# Among crystals that contain mercury, a crystal with the wanted maximum zone-centre phonon frequency without LO shift

The maximum zone-centre phonon frequency without LO shift of 11 crystals that contain mercury is calculated one by one with rev-vdW-DF2 in VASP until one comes within 5.0 cm⁻¹ of 100.6 cm⁻¹.

For each candidate, the mean nearest-neighbour distance is already known from earlier calculations and is given below.

\begin{tabular}{lrr}
\hline
candidate & structure & mean nearest-neighbour distance (Å) \\
\hline
HgCl & I4/mmm & 2.48 \\
HgSe & P3\_221 & 2.57 \\
HgTe & zinc blende & 2.86 \\
HgPbS2 & R3m & 2.65 \\
HgGeSe & P3m1 & 2.78 \\
HgSnS2 & R3m & 2.61 \\
HgBr2 & P4\_2/nmc & 2.67 \\
ZnHgS2 & P-3m1 & 2.44 \\
Hg2SeS & Amm2 & 2.69 \\
Hg2ICl & I4mm & 2.60 \\
HgF & I4/mmm & 2.19 \\
\hline
\end{tabular}

Since earlier results for crystals that contain mercury show that those with a larger mean nearest-neighbour distance mostly have a lower maximum zone-centre phonon frequency without LO shift, the mean nearest-neighbour distance of each candidate offered a guide to where its maximum zone-centre phonon frequency without LO shift would lie. The first candidate is HgSe, and its maximum zone-centre phonon frequency without LO shift comes out as 204.1 cm⁻¹. This is too high, so a crystal with a larger mean nearest-neighbour distance is next: HgGeSe, whose mean nearest-neighbour distance is 2.78 Å. It gives 180.2 cm⁻¹. The result lies above the target. The next candidate therefore has a larger mean nearest-neighbour distance: HgTe, at 2.86 Å, which gives 103.7 cm⁻¹. The crystal therefore meets the condition, and no further candidates need to be checked.